### Finding a suitable Young's modulus among crystals that contain scandium

One by one, 13 crystals that contain scandium are calculated with PBEsol in VASP, with the goal of finding a Young's modulus of 98 GPa within 10 GPa.

Earlier calculations provide the mean nearest-neighbour distance for all of the candidates, summarised in the table that follows.

\begin{tabular}{lrr}
\hline
candidate & structure & mean nearest-neighbour distance (Å) \\
\hline
YScSiGeO7 & P1 & 1.769 \\
ScZrTaV & Pmm2 & 2.837 \\
ScAlCu2O4 & C2/m & 1.873 \\
ScV2BrN2 & P-6m2 & 2.089 \\
Y2ScInN4 & P2/m & 2.329 \\
Sc3Al2InN6 & Pmm2 & 2.126 \\
CsScBr2Cl & P4/mmm & 2.824 \\
ScAlP2 & P-4m2 & 2.426 \\
MgSc3B8 & P6/mmm & 2.032 \\
ScInBi2O6 & R-3 & 2.171 \\
Sc4CuAg3 & Im-3m & 2.898 \\
Li3ScPd4 & Im-3m & 2.631 \\
YScPt2Sb2 & P-4m2 & 2.767 \\
\hline
\end{tabular}

Among crystals that contain scandium, a larger mean nearest-neighbour distance has mostly gone together with a lower Young's modulus in earlier results, and the search makes use of this. For MgSc3B8, the first candidate, the calculated Young's modulus is 413 GPa. Being above the target, this result leads us to Sc4CuAg3, which has a larger mean nearest-neighbour distance of 2.898 Å. The calculation returns 89 GPa. That crystal meets the target within the tolerance, so the search concludes here, having taken two runs.